Finding the shear strain between [010] and [001] that gives HfTi3Be4Si4 (P2/m) a chosen mean nearest-neighbour distance

Which shear strain between [010] and [001] gives HfTi3Be4Si4 (P2/m) a mean nearest-neighbour distance of 2.3085 Å? The tolerance is 0.0007 Å. Runs with SevenNet-0 in SevenNet settle this. Each run must use one of the settings 0, +1.5, +3 and +4.5 %.

Run one is at 0 %. It gives 2.3106 Å. The opening run used the extreme setting at one end. Its value lay above the target. The remaining candidates all lie on one side of it. Of these, +3 % comes next. It yields 2.3043 Å. A straight line through the last two runs reaches the target at about +1.0 %. The nearest available setting is +1.5 %. It gives 2.3073 Å. Between 0 % and +1.5 % there is no further setting. Their results enclose the target of 2.3085 Å. Each misses the tolerance. The best available result is 2.3073 Å, from +1.5 %. Interpolating linearly gives about +1.0 % for the target.

The following table records each run described above, from first to last.

| strain (%) | mean nearest-neighbour distance (Å) |
|---|---|
| 0 | 2.3106 |
| 3 | 2.3043 |
| 1.5 | 2.3073 |